### Searching crystals that contain hafnium for a chosen maximum zone-centre phonon frequency without LO shift

To find a crystal with a maximum zone-centre phonon frequency without LO shift of 641 cm⁻¹, within 20 cm⁻¹, among 13 crystals that contain hafnium, we calculate the maximum zone-centre phonon frequency without LO shift of the candidates one by one, with MACE-MPA-0 in MACE 0.3.16.

The mean atomic mass is already known for each candidate, as listed below.

| candidate | structure | mean atomic mass (u) |
|---|---|---|
| KLuHf2O6 | Pmm2 | 66.70 |
| Hf4W2BN | P-3m1 | 138.31 |
| Zr2HfSiO8 | R-3m | 43.08 |
| ZrHfN | Cmmm | 94.57 |
| HfTi2NbSi4 | Pmmm | 59.93 |
| ScHf4N5 | I4/m | 82.90 |
| YHfFe2Co2 | Imm2 | 82.83 |
| KHf2BiSe6 | P4/mmm | 107.89 |
| HfNb5N6 | P-31m | 60.59 |
| BaY2HfO6 | R32 | 58.96 |
| SrHfO2 | R3m | 74.53 |
| Hf2ZnCdO6 | R3 | 63.08 |
| ScHf2Nb | Pmm2 | 123.71 |

We are guided by earlier results for crystals that contain hafnium, in which those with a higher mean atomic mass mostly show a lower maximum zone-centre phonon frequency without LO shift. For YHfFe2Co2, the first candidate, the maximum zone-centre phonon frequency without LO shift is 262 cm⁻¹. Too low. The next candidate, Zr2HfSiO8, has a lower mean atomic mass of 43.08 u and gives 835 cm⁻¹. The straight line through the two most recent results meets the target at a mean atomic mass near 56.54 u. So BaY2HfO6 is next, at 58.96 u, and it gives 652 cm⁻¹. With this crystal the target of 641 cm⁻¹ is met, and the search ends after three runs.